To locate the pressure giving a lattice parameter a of 3.1352 Å (within 0.0020 Å) for GeSiC2 (R3m), a series of PBE+D3(BJ) calculations was run in GPAW 26.7.0. The grid of settings comprised 0, 1.5, 3 and 4.5 GPa only.

The search began at 0 GPa, where the value was 3.1732 Å. The value obtained so far was too high. Since pressure usually shortens the lattice parameters, the next run used 3 GPa, which gave 3.1397 Å. Since the previous step was in the correct direction but too small, a run at 4.5 GPa, further along, was carried out. It yielded 3.1314 Å. The settings 3 GPa and 4.5 GPa are neighbours, and the target of 3.1352 Å lay between their results. Neither result fell within the tolerance, so the search ended without a match. The closest was 4.5 GPa at 3.1314 Å. A linear estimate between the two put the target near 3.8 GPa.

The following table summarizes every run carried out for this section, in chronological order.

| pressure (GPa) | a (Å) |
|---|---|
| 0 | 3.1732 |
| 3 | 3.1397 |
| 4.5 | 3.1314 |